Biaxial strain in its plane needed for a target band gap of ZrHfSe4 (single layer)

For ZrHfSe4 (single layer), the band gap depends on the biaxial strain in its plane. Runs with rSCAN in GPAW find the biaxial strain in its plane that gives 0.82 eV, within 0.02 eV. The structures used here come from a relaxation with PBEsol. That step came first. Only the settings 0, +1, +2 and +3 % can be computed.

The search starts at 0 %. The result is 0.69 eV.

The value from the first run is too low. That run used an extreme setting, so only one direction is left. We take +1 % next. The result is 0.82 eV.

The result is close enough to the target. No further run is needed.